Which of 10 films that contain chromium has a maximum atomic spin moment of 3.552 μB, within 0.100 μB? The maximum atomic spin moment is calculated for one candidate at a time with PBEsol in Quantum ESPRESSO. For each candidate, the mean nearest-neighbour distance is already known from earlier calculations:

| candidate | crystal structure | film | mean nearest-neighbour distance (Å) |
|---|---|---|---|
| TaCrC2(10-10) | R-3m | 5.3 Å | 1.93 |
| CrTe(10-10) | NiAs type | 3.5 Å | 2.77 |
| Mn2CrSe3(100) | Immm | 5.6 Å | 2.52 |
| CsCrCl3(100) | C2/m | 6.2 Å | 2.59 |
| CrN(11-20) | P6_3/mmc | 5.3 Å | 1.88 |
| HfTiCrN3(110) | I4mm | 4.3 Å | 2.03 |
| Cr2SbTe(11-20) | P-6m2 | 6.0 Å | 2.66 |
| Cr3S4(001) | C2/m | 15.5 Å | 2.29 |
| YCrO4(001) | I4_1/a | 11.1 Å | 1.80 |
| CrPtTe2(11-20) | P-3m1 | 4.2 Å | 2.65 |

The choice is guided by a trend seen in earlier results for films that contain chromium: those with a larger mean nearest-neighbour distance mostly show a larger maximum atomic spin moment. The search starts with YCrO4(001), whose maximum atomic spin moment comes out as 0.883 μB. That is too low, so a crystal with a larger mean nearest-neighbour distance comes next: CsCrCl3(100), whose mean nearest-neighbour distance is 2.59 Å. It gives 3.309 μB. A straight line through the last two results puts the target at a mean nearest-neighbour distance of about 2.67 Å. Among the crystals left, Cr2SbTe(11-20) comes nearest, at 2.66 Å, and gives 3.269 μB. Contrary to the rule of thumb, Cr2SbTe(11-20) took the value further from the target. The mean nearest-neighbour distance is evidently not the only factor, and the search goes on. Since the value is too low, the search turns to a larger mean nearest-neighbour distance, choosing CrTe(10-10) (2.77 Å). It gives 3.609 μB. This is the crystal the search was looking for, found after four runs.